The task is to find the strain along [0001] under uniaxial stress at which the density of GeC (P6_3mc) reaches 6.02 g/cm³, within 0.01 g/cm³. This is answered by calculations with PBEsol in the unnamed plane-wave code. Runs are possible at -4.5, -3, -1.5 and 0 %, and at no intermediate or other setting.

A first run is made at 0 %. It gives 5.92 g/cm³. With the value too low, the choice of the next setting follows from physics: stretching a crystal usually lowers its density. The run at −3 % gives 6.06 g/cm³. A linear estimate from the last two results places the target at about −2.1 %. The closest setting available, −1.5 %, gives 5.99 g/cm³. Neither −3 % nor −1.5 % gives a result within the tolerance, although the target of 6.02 g/cm³ lies between them and they are neighbours among the available settings. The nearer one is −1.5 %, with 5.99 g/cm³. By linear interpolation, the target would be reached at about −2.1 %.